My aim is a crystal among 9 crystals of space group C2/m with a density of 4.713 g/cm³, give or take 0.090 g/cm³. I run PET-OMat-S+D3(BJ) calculations in UPET for one candidate after another. Here is the mean atomic mass of every candidate, known in advance.

| candidate | mean atomic mass (u) |
|---|---|
| PSeS | 47.3 |
| Sb2As2Te3Se3 | 101.3 |
| K4NaCl5 | 35.7 |
| GeP | 51.8 |
| GaIn2Se3 | 89.4 |
| Ga2AsP | 61.3 |
| In2IBr | 109.1 |
| Na2LaLuS4 | 61.0 |
| Ca2TiMn2O8 | 28.1 |

Earlier results for crystals of space group C2/m indicate that the density tends to be higher when the mean atomic mass is higher, so I chose candidates with this in mind. I started with Sb2As2Te3Se3. Its density comes out as 6.236 g/cm³. Since the result is too high, I moved to Na2LaLuS4, whose mean atomic mass is lower at 61.0 u. The result is 4.468 g/cm³. From a linear estimate over the last two runs, the mean atomic mass should be about 66.6 u. The closest remaining candidate is Ga2AsP at 61.3 u, which gives 4.669 g/cm³. I therefore ended the search here, since this is the crystal I set out to find.